The question is which of these 15 crystals of two elements has a minimum direct gap of 5.046 eV, within 0.300 eV. The minimum direct gap is calculated with HSE06@PBE in GPAW, one candidate at a time. Before these calculations, the structures had been relaxed with PBE.

For each candidate the mean atomic mass is already available, as listed here.

```
candidate	structure	mean atomic mass (u)
GaP	wurtzite	50
BaI2	Pnma	130
SrBr2	Pnma	82
ZnSe	P6_3mc	72
La2O3	P6/mmm	65
SiO2	C2/c	20
SnO2	R32	50
CaF2	fluorite	26
As2Te3	C2/m	107
ZrO2	fluorite	41
MgF2	rutile	21
Li2S	antifluorite	15
ZrO2	Pca2_1	41
TeO3	Pnma	44
AgS	Pnma	70
```

In earlier results for crystals of two elements, the mean atomic mass and the minimum direct gap mostly move in opposite directions. A higher mean atomic mass therefore points to a smaller minimum direct gap, and that guides the choice.

First up is BaI2. Its minimum direct gap comes out at 4.418 eV.

The last result lies below the target. Going to a lower mean atomic mass, the choice is As2Te3 with 107 u, giving 0.915 eV.

This run on As2Te3 did not follow the expected trend, so the mean atomic mass is not the only thing that counts. The search continues. To bring the value up, the next candidate has a lower mean atomic mass: GaP (50 u). The result is 2.034 eV.

Since the value falls short, a candidate with a lower mean atomic mass comes next. That is Li2S (15 u), which gives 5.255 eV.

That result is within the tolerance of the target, so this is the crystal the search was after.